Here the goal is a mean nearest-neighbour distance of 2.089 Å for MgZn4O5 (C2/m), within 0.001 Å, and the setting to vary is strain along [001] under uniaxial stress. All runs use rigid-ion Morse in LAMMPS 22 Jul 2025. The available runs are at 0, +0.75, +1.5 and +2.25 %, and computing at any other setting was not possible.

First try: 0 %, which gives 2.081 Å. Given that stretching a crystal usually moves its atoms apart and that the result is too low, +0.75 % is next. That run returned 2.084 Å. From a linear estimate through the last two runs, the target should be near +2.00 %. The closest available setting, +2.25 %, gives 2.089 Å. That matches 2.089 Å within tolerance, so the search is done.